**Finding a crystal with a wanted minimum direct gap among crystals of four elements**

Using PBE in VASP 6.6.1, we will calculate the minimum direct gap of 10 crystals of four elements one by one until we find one at 2.5 eV, allowing a deviation of 0.1 eV. Here is the formation energy of every candidate, taken from earlier calculations:

| candidate | structure | formation energy (eV/atom) |
|---|---|---|
| CsInTeSe | Fmmm | -0.816 |
| Al2B2PN3 | Cm | -0.757 |
| MoGeH2O6 | R-3 | -1.240 |
| NaLiSO | P3m1 | -1.031 |
| Sc2GaInN4 | I-4m2 | -0.797 |
| Zr2SnPb3O9 | Amm2 | -2.137 |
| AlGa3In3P7 | R3m | -0.337 |
| ZrHfGe2O8 | P-4m2 | -2.317 |
| GaSbAsP | R3m | -0.014 |
| Li2Be2GeS | P4mm | -0.405 |

Since earlier results for crystals of four elements show that a higher formation energy mostly comes with a smaller minimum direct gap, the formation energy gives us a hint about where to look.

Starting with Sc2GaInN4, the calculation yields 1.6 eV. That falls short, so the next candidate is Zr2SnPb3O9, with a lower formation energy of -2.137 eV/atom. Its result is 2.9 eV. The value lies above the target. A crystal with a higher formation energy is therefore next: MoGeH2O6, whose formation energy is -1.240 eV/atom. It gives 1.8 eV. So far the search has not found a match. From the results and the rule that guided the search, the crystal we want should have a formation energy between -2.137 eV/atom and -1.240 eV/atom, yet none of the remaining candidates falls in that range. The closest result came from Zr2SnPb3O9, with 2.9 eV.